Calculations with LDA, performed in GPAW 26.7.0, are used to determine the strain along [0001] under uniaxial stress at which LuZn3As2P (P-6m2) attains a mean nearest-neighbour distance of 2.3412 Å, to within 0.0010 Å. The set of settings at which calculations were possible is limited to -1, -0.5, 0, +0.5 and +1 %.

At 0 %, the initial run yields 2.3544 Å. The search has so far produced a value that is too high. As stretching a crystal usually moves its atoms apart, the next run is made at -0.5 %, which returns 2.3479 Å. On a linear estimate from the last two points, the target should be reached at roughly -1.02 %. At -1 %, the nearest setting available, the calculation gives 2.3415 Å. This lies within the tolerance around the target of 2.3412 Å, and the search ends after three runs.